The question in this section is which of 12 films that contain selenium has an ionisation energy of 4.9 eV, to within 0.1 eV. The ionisation energy was calculated one candidate at a time with HSE06@PBE in GPAW 26.7.0. Before these calculations, the structures were relaxed using a different method, PBEsol.

Earlier calculations give the band gap for every candidate, as shown in the following table.

```
candidate	crystal structure	film	band gap (eV)
Ge4SnTe3Se2(010)	Cm	8.2 Å	1.0
In2CdSe4(101)	I-42m	10.4 Å	1.8
Ga2Se3(0001)	P6_122	9.6 Å	2.1
CdSe(10-10)	wurtzite	18.7 Å	1.7
In2SeS(100)	Pmn2_1	8.1 Å	1.5
Zn4Se3S(10-10)	–	14 Å, S at the surface	2.8
AlAgSe2(110)	I-42d	4.2 Å	3.5
YHSe(11-20)	P-6m2	9.5 Å	2.5
RbHgSe(001)	–	7 Å, Rb at the surface	1.5
CdPbSeS(11-20)	R3m	4.0 Å	2.5
Ag2Se(100)	Cmcm	4.6 Å	2.8
Cd3Te2Se(100)	Imm2	6.8 Å	2.2
```

Among films that contain selenium, previous results show that the ionisation energy is mostly higher where the band gap is larger, so the choice was guided by the band gap.

First, CdSe(10-10) was calculated, and the result is 6.2 eV.

As this is too high, a crystal with a smaller band gap was needed, and Ge4SnTe3Se2(010), at 1.0 eV, gives 4.8 eV.

As this falls within the tolerance, this crystal is the one sought, and no further crystals were examined.